The target is a volume per atom of 19.3 Å³ with a tolerance of 0.5 Å³, among 10 crystals that contain rhenium. Calculations use PET-OMat-S+D3(BJ) in UPET 0.3.1, one candidate at a time.

The mean atomic mass of each candidate is already known:

```
candidate          mean atomic mass (u)
TaReS4 (Pm)                          83
CaReH9 (P6_3/mmc)                    21
BaReH9 (P6_3/mmc)                    30
ReSeS (P-1)                          99
VReMo2S8 (Imm2)                      57
SrReH9 (P6_3/mmc)                    26
Re3Te2Se2Br (P-1)                   131
Re2MoSe4 (P1)                       112
CsReN2F2 (C2/c)                      64
ReTeS (F-43m)                       115
```

Earlier results for crystals that contain rhenium show that those with a higher mean atomic mass mostly have a larger volume per atom. This guides the choice.

CaReH9 is calculated first and gives 8.0 Å³. This is too low, so the next candidate has a higher mean atomic mass: ReSeS, at 99 u. It gives 19.2 Å³. ReSeS gives 19.2 Å³ and thus meets the target of 19.3 Å³.